Which of 11 crystals that contain oxygen has a mean nearest-neighbour distance of 1.7491 Å, within 0.0200 Å? We calculate the mean nearest-neighbour distance with SevenNet-0 in SevenNet 0.13.0, one candidate at a time. Before starting, here is the mean atomic mass of every candidate:

\begin{tabular}{lrr}
\hline
candidate & structure & mean atomic mass (u) \\
\hline
Ba2TiSnO6 & P4mm & 53.72 \\
CuSn2O3 & Cmm2 & 58.16 \\
Na2SiSnCO7 & P2\_1/m & 26.40 \\
Ba2HfPbO6 & P4/mmm & 75.63 \\
Mg3CdCu4O8 & Amm2 & 35.47 \\
BaSrZrTiO6 & I-4 & 46.00 \\
Ba2LaTaO6 & Pmm2 & 69.05 \\
Zr2Hf2Si3GeO16 & P-4m2 & 39.68 \\
SiPbO4 & F-43m & 49.88 \\
LaGa2BiO6 & P-3m1 & 58.33 \\
TiAlO3 & R3c & 24.57 \\
\hline
\end{tabular}

Earlier results tell us something useful here: among crystals that contain oxygen, the mean nearest-neighbour distance is mostly larger when the mean atomic mass is higher. The choice of candidates follows this trend. The first candidate is Na2SiSnCO7, and its mean nearest-neighbour distance comes out as 1.6660 Å. The result is below the target. We therefore pick a crystal with a higher mean atomic mass, Zr2Hf2Si3GeO16 (39.68 u), and get 1.7480 Å. We are within the tolerance now, so the search stops here with this crystal after two runs.